## Selecting a crystal from crystals of four elements by its minimum direct gap

To find the crystal among 11 crystals of four elements whose minimum direct gap is 2.86 eV, within 0.10 eV, the candidates were calculated one by one with GPAW at the PBEsol level. Before these calculations, the structures of the crystals had been relaxed with a different method, PBE.

The mean atomic mass of every candidate is already known and is listed in the table below.

| candidate | mean atomic mass (u) |
|---|---|
| LiMg6GaO8 (P4/mmm) | 21.9 |
| KLi6BiO6 (R-3m) | 27.6 |
| Li2TaNbS6 (R3) | 48.0 |
| CsLaHf2O6 (P4/mmm) | 72.5 |
| Li2TaNbSe6 (R3) | 76.2 |
| Y3Al2BN6 (P3m1) | 34.6 |
| CaLaGaO4 (I4mm) | 44.7 |
| CaSnB2O6 (R-3) | 27.6 |
| Cd3TeSeS (Imm2) | 96.0 |
| MgAlInO4 (Imma) | 32.9 |
| GeSn2Te2Se (P3m1) | 107.4 |

Earlier results for crystals of four elements show that those with a higher mean atomic mass mostly have a smaller minimum direct gap, and this trend was used to guide the choice of candidates.

The search begins with GeSn2Te2Se, for which the calculation gives 0.40 eV. As this is too low, a crystal with a lower mean atomic mass was needed, so Li2TaNbS6 (mean atomic mass of 48.0 u) came next and gave 0.83 eV. Because the last result is too low, KLi6BiO6 was taken next, as its mean atomic mass of 27.6 u is lower, and the calculation gives 1.52 eV. The result is too low, which points to a lower mean atomic mass. The next candidate is therefore LiMg6GaO8, with a mean atomic mass of 21.9 u, and it gives 2.85 eV. This meets the target of 2.86 eV within the tolerance, so the search ends with this crystal after four runs.